**Finding the share of I replaced by Br that gives RbI (rock salt) its wanted Debye temperature**

Calculations with PBEsol in VASP tell us at which share of I replaced by Br the Debye temperature of RbI (rock salt) equals 122 K within 1 K. The available runs use 0, 25, 50, 75 and 100 %, and nothing lies in between.

At 100 %, the first calculation yields 138 K.

The search starts at the end of the available range, but the value there is too high. As a result, every remaining candidate lies on one side, and 75 % comes next. It yields 129 K.

From a straight line through the last two points, the target lies at about 56 %. The nearest setting, 50 %, gives 122 K.

The result falls within the tolerance, which completes the search.